**Finding a target volume per atom among crystals that contain cobalt**

Candidates: 10 crystals that contain cobalt. Target: a volume per atom of 10.5 Å³, within 0.2 Å³. Method PBE, code VASP 6.6.1, one candidate per run.

The following table gives the known mean atomic mass of every candidate.

```
candidate,mean atomic mass (u)
YZrCo6B4 (P6/mmm),48.08
BeCo (CsCl type),33.97
Zr2Co3Pd3 (P6_3/mmc),84.81
CoRu7 (Pmmm),95.80
HfCoNi (P-4m2),98.71
Zr9CoW3Mo (P6_3/mmc),109.10
FeCoNi (Imm2),57.82
Zn5Co7C3 (Pmma),51.70
Mn3Ga2Co6Ge (P-3m1),60.87
Fe4Co3 (R3),57.17
```

Trend from earlier results, limited to crystals that contain cobalt: higher mean atomic mass, mostly larger volume per atom. Candidates are picked accordingly.

The first candidate is Zr9CoW3Mo, with a calculated volume per atom of 20.3 Å³. Too high. The next choice is BeCo, whose mean atomic mass is lower at 33.97 u. It yields 8.7 Å³. Linear estimate: mean atomic mass about 45.63 u. Nearest remaining candidate: YZrCo6B4, at 48.08 u. Result: 10.6 Å³. This crystal meets the criterion, so no further candidates are checked.